Question: at which pressure does the minimum optical phonon frequency of SiO2 (P3_221) reach 134.89 cm⁻¹, within 1.00 cm⁻¹? I answer it with PBEsol calculations in the unnamed plane-wave code. The settings available to me are 0, 1.5, 3 and 6 GPa, and no others.

I start at 0 GPa, which gives 119.37 cm⁻¹. My first run was at one end of the range of settings, and its value came out too low. That leaves only settings on one side, so I ran 1.5 GPa next. It gives 128.53 cm⁻¹. A straight line through the last two runs reaches the target at about 2.5 GPa. The nearest available setting is 3 GPa, which gives 134.63 cm⁻¹. 3 GPa meets the target: 134.63 cm⁻¹, after three runs.